Searching among crystals that contain platinum for a crystal with a set density

Which of 14 crystals that contain platinum has a density of 10.94 g/cm³, within 0.30 g/cm³? I calculate the density with PBEsol in VASP, one candidate at a time.

For every candidate, the mean atomic mass is known in advance and given below.

```
candidate,mean atomic mass (u)
MnFePd9Pt (P3m1),105.30
Pt2Ru2Si3Ge (Pm),93.65
Pd3Pt (Cu3Au type),128.59
AlNiPt (I4mm),93.58
PtRu3 (P-6m2),124.57
Ni8PtRu3 (C2/m),80.65
Fe3NiCuPt (Pm),80.81
Al4Ni3Pt (Cmmm),59.89
Al6NiPt3 (P3m1),80.58
NaPt2 (cubic Laves),137.72
ZnPtF6 (R-3m),46.81
MnAlPt (P6_3/mmc),92.33
TiPt7Si8 (Pm),102.38
Al6NiPtRh4 (P4/mmm),68.94
```

In earlier results for crystals that contain platinum, the density was mostly higher when the mean atomic mass was higher. This guides the search.

The search begins with ZnPtF6. Its density is 4.41 g/cm³. Below the target. A crystal with a higher mean atomic mass comes next, TiPt7Si8 with 102.38 u, giving 11.39 g/cm³. Linear estimate from the last two runs: a mean atomic mass of about 98.80 u. Of those left, Pt2Ru2Si3Ge (93.65 u) is nearest and gives 10.86 g/cm³. The result lies within the tolerance, so this crystal is the one sought.